For HfSn3S8 (single layer), which biaxial strain in its plane gives a film height of 2.937 Å within 0.005 Å? Calculations with MACE-MPA-0+D3(BJ) in MACE answer this. Runs are possible at -1, 0, +1 and +2 % only.

We begin at +2 % and get 2.880 Å. The first run used a setting at the end of the range. Its result was too low. Only settings on one side remain. The next run uses +1 %. It gives 2.910 Å. By a straight line through the last two results, the target lies at about +0.1 %. Closest setting: 0 %. It gives 2.940 Å. The target was 2.937 Å. This result is within the tolerance, so the search stops.